Search over share of Cl replaced by Br for a set volume per atom in CsMgCl3 (R-3m)

Target: a volume per atom of 26.9 Å³ for CsMgCl3 (R-3m), within 0.2 Å³. The setting varied is share of Cl replaced by Br, and each run uses PBEsol in VASP 6.6.1. The choice of setting is confined to 0, 11.1, 55.6, 77.8 and 100 %.

At 100 %, the first result is 31.5 Å³. Too high at the first, end-of-range setting. That leaves settings on one side only. The next, 55.6 %, gives 29.3 Å³. A linear estimate from the last two runs puts the target near 7 %. The closest setting available, 11.1 %, gives 27.3 Å³. Drawing a straight line through the last two results gives about 2 %, so the next run is at 0 %, the nearest setting. It gives 26.8 Å³. The result is close enough to the target, and no further runs are needed.